Exercise: the share of Cl replaced by Br that gives Au4N3Cl3 (C2) a chosen formation energy

The formation energy of Au4N3Cl3 (C2) is to reach 0.7833 eV/atom, within 0.0030 eV/atom, by a suitable choice of share of Cl replaced by Br. Calculations with PBE in VASP find it. The available settings are limited to 0, 33.3, 66.7 and 100 %.

We begin at 33.3 % and obtain 0.7989 eV/atom.

This is too high, and one run cannot show which way to go, so a second run is made at 0 %. It gives 0.7843 eV/atom. This lies within the tolerance, so the search ends after two runs.